The task was to find the pressure that brought the lattice parameter c of Pb5Te4S (I4/mmm) to 32.1114 Å, within 0.0200 Å. Each run was a PBE calculation done in CP2K 2026.2. We could only run calculations at 0, 0.5, 1, 1.5 and 2 GPa, so we limited the search to these settings.

The first run, at 0 GPa, gave 32.3683 Å.

At this point the value was too high. We knew that pressure usually shortens the lattice parameters, so we chose 1 GPa as the next setting, on the side that this pointed to. It gave 32.1160 Å. The value lay within the tolerance, and the search was complete after two runs.